The thickness of a film with (111) faces at which Ir (fcc) reaches the mean nearest-neighbour distance I was after

Using PBE in Quantum ESPRESSO, I looked for the thickness of a film with (111) faces at which the mean nearest-neighbour distance of Ir (fcc) equals 2.667 Å to within 0.002 Å. The settings available to me were limited to 4.5, 6.7, 8.9 and 11.2 Å.

I began with 8.9 Å, which gives 2.700 Å. The result is too high, and I do not yet know which way to turn. At 11.2 Å, I get 2.702 Å. That step went the wrong way, so I tried 6.7 Å, on the other side. It gives 2.684 Å. The last step helped but was not enough. Going on to 4.5 Å, I obtained 2.668 Å. That is close enough to the target of 2.667 Å, so the search ends after four runs.